At which pressure does the elastic constant C12 of ZrN (rock salt) reach 128.55 GPa, within 0.70 GPa? Calculations with PBEsol in Quantum ESPRESSO answer this. Calculations can be done at 0, 2.5, 5 and 10 GPa and at no other setting.

The first value, obtained at 0 GPa, is 113.63 GPa. A value that is too low at the outermost setting leaves a single direction open. The search therefore continues with 2.5 GPa and obtains 117.33 GPa.

A straight line through the two latest results crosses the target near 10.1 GPa. The closest available setting is 10 GPa, and it yields 128.24 GPa. This agrees with 128.55 GPa to within the tolerance, and the search is complete.